Target: a band gap of 3.5 eV, within 0.1 eV. The candidates are 16 crystals that contain indium. Their band gap is calculated one by one with HSE06@PBE in GPAW. The geometries were not relaxed in these runs. They had been relaxed with PBEsol before.

Each candidate's mean atomic mass is given in the following table.

| candidate | mean atomic mass (u) |
|---|---|
| AlGa2In5P8 (Pm) | 61.77 |
| Cs2AlInCl6 (Fm-3m) | 62.03 |
| Al4GaIn3O12 (R3) | 35.70 |
| AlInBN3 (P2_1) | 32.44 |
| In2Se3 (Cc) | 93.31 |
| Al3In3SbAs3P2 (P31m) | 69.49 |
| InTlTeSe (Ima2) | 131.44 |
| Al3InS6 (R3) | 38.81 |
| Al3GaIn2P6 (P-4m2) | 47.18 |
| Ga2InAsP2 (P3m1) | 65.19 |
| Ga2InP3 (Imm2) | 57.86 |
| Al2GaIn3As4P2 (Pm) | 69.15 |
| In2CdO4 (spinel) | 58.01 |
| Ga5In3N8 (Pm) | 50.32 |
| InAlN2 (P-6m2) | 42.45 |
| Ga3InP4 (Pmm2) | 55.99 |

Earlier results for crystals that contain indium show a trend. Those with a higher mean atomic mass mostly have a smaller band gap. This guides the choice. The rule applies only to crystals that contain indium.

1. A first calculation for In2CdO4 gives 2.5 eV.
2. The result is below the target. So a crystal with a lower mean atomic mass comes next: AlInBN3, at 32.44 u. It yields 3.6 eV.

This is the crystal sought. The search is complete.